# A search among crystals that contain nitrogen for a chosen band gap

I sought, among 8 crystals that contain nitrogen, a crystal with a band gap of 1.8 eV within 0.1 eV. The band gap was computed with MGGAC in VASP, one candidate at a time. I did not relax the structures with the method used for the properties but beforehand, with r2SCAN. I list here the mean atomic mass of the candidates, a quantity already available for all of them.

```
candidate         mean atomic mass (u)
Lu2YAlN (P4/mmm)                 95.97
ZnSnN2 (R-3m)                    53.03
WN (WC type)                     98.92
Ti6NO2 (P-31m)                   37.02
ZnSiN2 (R-3m)                    30.37
ZnGeN2 (R-3m)                    41.51
ScAl3N4 (P3m1)                   22.74
MoN (NiAs type)                  54.98
```

My choice is guided by earlier results for crystals that contain nitrogen, in which those with a higher mean atomic mass mostly show a smaller band gap. For ZnSiN2, the first candidate, I obtain 3.4 eV. Since the value exceeds the target, the next candidate should have a higher mean atomic mass. I chose MoN (54.98 u) and obtained 0.0 eV. The straight line through the previous two points meets the target at a mean atomic mass near 41.95 u. I chose ZnGeN2, at 41.51 u, as the nearest remaining candidate and found 1.8 eV. This crystal is the one sought, and three runs were enough to find it.